The task is to find the strain along [001] under uniaxial stress at which MgPd3 (Cmmm) has a density of 9.179 g/cm³, within 0.006 g/cm³, using PBE calculations in VASP 6.6.1. The search is confined to -3.6, -2.4, -1.2 and 0 %, as these are the only settings at which runs can be made.

The search opens at 0 %, with a result of 9.139 g/cm³.

It is well established that stretching a crystal usually lowers its density. Given that the current value is too low, -2.4 % is the natural next choice, and it yields 9.198 g/cm³.

Drawing a straight line through the last two results points to roughly -1.6 %. The closest setting on offer, -1.2 %, yields 9.167 g/cm³.

No available setting hits the target. Between the neighbouring settings -2.4 % and -1.2 %, the results bracket 9.179 g/cm³ without either being close enough. Of the pair, -1.2 % comes nearest, at 9.167 g/cm³. Drawing a straight line between the two results suggests the target would be met at about -1.7 %.